We sought the strain along [0001] under uniaxial stress at which the density of CdPbSeS (R3m) reaches 7.055 g/cm³, within 0.007 g/cm³, using MACE-MPA-0 calculations in MACE. Runs can be carried out only at -2, -1, 0, +1 and +2 %, with no intermediate settings.

We began at 0 %, which yields 7.097 g/cm³. With the current value too high, the choice of the next setting follows from the fact that stretching a crystal usually lowers its density. Accordingly, +1 % is calculated next and yields 7.073 g/cm³. From a straight line through the last two points, the target should lie at roughly +1.8 %. The run at +2 %, the nearest setting available, yields 7.040 g/cm³. The target of 7.055 g/cm³ lies between the results for the neighbouring settings +1 % and +2 %, but neither result is within the tolerance. The closer of the two is +2 %, with 7.040 g/cm³, and a straight line between the two results reaches the target at about +1.5 %.